### Sifting through films with (010) faces that contain sulfur for a given ionisation energy

Among 10 films with (010) faces that contain sulfur, the aim is one with an ionisation energy of 5.879 eV, give or take 0.050 eV. The ionisation energy is calculated with PBEsol in the unnamed code for one candidate after another.

Previous calculations supply the mean nearest-neighbour distance for all of the candidates, collected here.

```
candidate           crystal structure    film  mean nearest-neighbour distance (Å)
Hg3SeS2(010)                       Cm  19.0 Å                                2.530
InAgS2(010)                    Pna2_1   8.2 Å                                2.435
Ga2In2Te5S(010)                    Cm   4.2 Å                                2.552
Zn5TeSe2S2(010)                  Imm2   6.0 Å                                2.359
Sc2TeS2(010)                     Immm   5.1 Å                                2.519
Ge3Sn3Te3SeS2(010)                 Cm  12.4 Å                                2.617
Pb5Te2Se2S(010)                   R3m   4.4 Å                                2.820
Mg2CdSeS2(010)                 Cmc2_1   3.6 Å                                2.402
Zn2SeS(010)                        Cm   9.7 Å                                2.313
Pb3SeS2(010)                     Immm  12.0 Å                                2.778
```

Guided by earlier results for films with (010) faces that contain sulfur, the search relies on the finding that those with a larger mean nearest-neighbour distance mostly show a lower ionisation energy.

First up is Pb5Te2Se2S(010), with a result of 4.790 eV.

To bring the value up, a crystal with a smaller mean nearest-neighbour distance is chosen: Sc2TeS2(010), at 2.519 Å. It gives 5.580 eV.

Going by a straight line through the last two results, the target should sit at a mean nearest-neighbour distance of about 2.405 Å. Next comes Mg2CdSeS2(010) (2.402 Å), giving 6.151 eV.

By a linear estimate from the last two results, the target lies near a mean nearest-neighbour distance of 2.458 Å. The closest remaining candidate is InAgS2(010), at 2.435 Å, which yields 5.862 eV.

This crystal fits, and the search ends here.